One candidate at a time, PBEsol calculations in the unnamed plane-wave code give the maximum zone-centre phonon frequency without LO shift of 15 crystals that contain indium, until one reaches 339 cm⁻¹ within 30 cm⁻¹.

Known values of the mean atomic mass for the candidates:

| candidate | mean atomic mass (u) |
|---|---|
| In4SbAs2P (Cm) | 95.2 |
| ScAl2InO6 (Cm) | 31.0 |
| Sc3InN4 (R-3m) | 38.2 |
| YAl2InO6 (Cm) | 35.4 |
| InBP2 (P3m1) | 46.9 |
| Nb2InC (P6_3/mmc) | 78.2 |
| ScInN2 (Pmn2_1) | 46.9 |
| ZrInAgTe3 (P2_1/m) | 116.1 |
| InBr (Cmcm) | 97.4 |
| Al2In3As5 (I-4m2) | 77.3 |
| InCuSe2 (P3m1) | 84.1 |
| Ti4InGeC2 (P-6m2) | 50.4 |
| InCuSn2 (P4/mmm) | 103.9 |
| Sc2In2BN5 (Cm) | 40.0 |
| In2Ni2Au (P3m1) | 108.8 |

For crystals that contain indium, earlier results show that a higher mean atomic mass mostly goes with a lower maximum zone-centre phonon frequency without LO shift, and the choice of candidates follows this. ScInN2 comes first and gives 618 cm⁻¹. This is too high, so a crystal with a higher mean atomic mass is next: Al2In3As5, at 77.3 u. It gives 353 cm⁻¹. This is within tolerance of the target, 339 cm⁻¹, so this crystal is the one sought. The search took two runs.